Using VASP at the PBEsol level, we search for the biaxial strain in the (001) plane at which Sc2GaInS6 (Cm) attains a mean nearest-neighbour distance of 2.392 Å, to within 0.001 Å. No settings other than -2, -1, 0, +1 and +2 % were included in the calculations.

A first run is performed at -2 % and gives 2.389 Å.

The present value is too low. Because stretching a crystal usually moves its atoms apart, the appropriate next setting is 0 %, and this yields 2.394 Å.

From a linear estimate through the last two points, the target should lie at roughly -0.8 %. At -1 %, the closest available setting, we obtain 2.392 Å.

Agreement with 2.392 Å is thus achieved within the tolerance, concluding the search after three runs.

The runs described above are listed below in the order in which they were carried out.

| strain (%) | mean nearest-neighbour distance (Å) |
|---|---|
| -2 | 2.389 |
| 0 | 2.394 |
| -1 | 2.392 |